### A target elastic constant C13 among crystals of space group P-3m1

The question is which of 11 crystals of space group P-3m1 has an elastic constant C13 of 46.75 GPa, to within 6.00 GPa. Candidates are calculated one after the other with PET-OMAD-S in UPET.

The table below lists the mean nearest-neighbour distance for each candidate. These values come from earlier calculations.

```json
[
  {"candidate": "SnPb2Se3", "mean nearest-neighbour distance (Å)": 3.013},
  {"candidate": "CdPb2Se3", "mean nearest-neighbour distance (Å)": 2.935},
  {"candidate": "Ta4V6SiGe", "mean nearest-neighbour distance (Å)": 2.568},
  {"candidate": "AlIn2As3", "mean nearest-neighbour distance (Å)": 2.721},
  {"candidate": "Hf3CN2", "mean nearest-neighbour distance (Å)": 2.246},
  {"candidate": "Hf2TaC2N", "mean nearest-neighbour distance (Å)": 2.247},
  {"candidate": "Si3Ge", "mean nearest-neighbour distance (Å)": 2.366},
  {"candidate": "Al2CuAg", "mean nearest-neighbour distance (Å)": 2.492},
  {"candidate": "Al3AsP2", "mean nearest-neighbour distance (Å)": 2.523},
  {"candidate": "TiTaN2", "mean nearest-neighbour distance (Å)": 2.153},
  {"candidate": "NbMo3N4", "mean nearest-neighbour distance (Å)": 2.166}
]
```

In crystals of space group P-3m1, the elastic constant C13 and the mean nearest-neighbour distance have mostly varied in opposite directions in earlier results. The search relies on this tendency when choosing candidates.

SnPb2Se3 is calculated first. The result is 40.38 GPa.

Too low a value calls for a smaller mean nearest-neighbour distance. The candidate CdPb2Se3, with 2.935 Å, is calculated next and gives 44.42 GPa.

This crystal meets the target of 46.75 GPa within the tolerance. Two runs were needed in total.